## Setting the volume per atom of Sr3Ti2O7 (I4/mmm) by varying the biaxial strain in the (001) plane

We look for the biaxial strain in the (001) plane that brings the volume per atom of Sr3Ti2O7 (I4/mmm) to 12.726 Å³, allowing a tolerance of 0.030 Å³. The calculations use PET-OMAD-S in UPET. Calculations are available only at -2, -1, 0, +1 and +2 %, so the answer has to be one of these settings.

The first run, at −2 %, gives 12.378 Å³.

The value so far is too low. Since stretching a crystal usually gives it more volume, the next setting to try is −1 %, which gives 12.543 Å³.

A linear estimate based on the last two results gives about +0.1 %. The closest setting available is 0 %, and there the result is 12.710 Å³.

That is close enough to 12.726 Å³, and the search stops after three runs.